The task is to find the biaxial strain in the (100) plane at which GaIn3S4 (Cm) has a band gap of 0.470 eV, allowing a deviation of 0.040 eV. To do so, we perform calculations with rev-vdW-DF2 in VASP. Only the settings -2, -1, 0, +1 and +2 % are available for the calculations.

We begin at 0 % and obtain 0.668 eV. This is too high. Since a single run does not tell us in which direction to go, we make a second run at +1 %, which gives 0.481 eV. This lies within the tolerance, and we stop the search at this point.